At which biaxial strain in the (0001) plane does Ti4C3N (R-3m) reach an in-plane stress of 9.5 GPa, within 1.0 GPa? We settle this with PBEsol calculations done in VASP. We can run the calculation at -2.4, -1.2, +1.2 and +2.4 %, but not at settings between these values.

At −1.2 %, the starting point, the result is −7.6 GPa. Our current value was too low. Physics helps here: more stretching needs more tensile stress. That fixes the side of the next setting, +2.4 %, and the run there gave 13.5 GPa. A linear estimate from the two most recent runs gives about +1.7 %. The nearest available setting is +1.2 %, which yields 7.0 GPa. The target of 9.5 GPa lies between the results for +1.2 % and +2.4 %, which are neighbouring settings, but neither result falls within the tolerance. The closest is +1.2 %, at 7.0 GPa. A straight line between the two results reaches the target at about +1.7 %.